### Finding a target band gap for Mg4SiGeO8 (P3m1) by varying the biaxial strain in the (0001) plane

Our question is simple to state: what biaxial strain in the (0001) plane brings the band gap of Mg4SiGeO8 (P3m1) to 5.39 eV, to within 0.02 eV? Calculations with HSE06@PBE in GPAW will tell us. Before these calculations, the crystal structures had been relaxed with a different method, PBE. Runs are available at -1.5, 0, +1.5 and +3 % and at no other settings.

The first run, at 0 %, gives 5.61 eV. The value is above the target, but a single run does not show the direction. A second run at -1.5 % gives 5.70 eV.

A straight line through the last two runs reaches the target at about +3.7 %. The nearest available setting is +3 %, which gives 5.38 eV. This result is close enough to the target, so the search stops after three runs.

Below is the full list of runs from the steps above, kept in the order in which they were made.

```
strain (%)  band gap (eV)
0                    5.61
-1.5                 5.70
3                    5.38
```